Finding the strain along [100] under uniaxial stress that sets the density of TaNb3Se8 (P2/m)

At which strain along [100] under uniaxial stress does the density of TaNb3Se8 (P2/m) reach 6.678 g/cm³, within 0.006 g/cm³? We answer this with r2SCAN calculations in the unnamed code. We can only run the calculations at -1.5, -0.75, 0, +0.75 and +1.5 %.

We start at −1.5 %. The result is 6.779 g/cm³. Because stretching a crystal usually lowers its density, a result that is too high calls for a move toward 0 %. That run gives 6.721 g/cm³. That is closer, but not there yet. Going further, to +1.5 %, gives 6.661 g/cm³. The linear estimate is about +1.07 %. We use +0.75 %, the nearest setting, and obtain 6.691 g/cm³. No setting meets the target. +0.75 % and +1.5 % are neighbours, and the target of 6.678 g/cm³ lies between their results. Neither is within the tolerance. The closest is +0.75 %, with 6.691 g/cm³. A straight line between the two reaches 6.678 g/cm³ at about +1.07 %.

All runs described above are listed here in order.

```
strain (%),density (g/cm³)
-1.5,6.779
0,6.721
1.5,6.661
0.75,6.691
```